CaO (rock salt): biaxial strain in the (111) plane required for a target minimum optical phonon frequency

At which biaxial strain in the (111) plane does the minimum optical phonon frequency of CaO (rock salt) come to 257.4 cm⁻¹, within 2.0 cm⁻¹? This is determined with N12 in VASP 6.6.1. Computations were restricted to -1.6, -0.8, +0.8 and +1.6 %.

Starting at -0.8 %, the result is 274.8 cm⁻¹. This exceeds the target, and a single point does not show which way to move. A run at -1.6 % gives 282.5 cm⁻¹. From a straight line through the last two results, the target lies at about +1.01 %. We run at +0.8 %, the nearest setting available, and obtain 256.8 cm⁻¹. This is within tolerance of the target, and the search ends.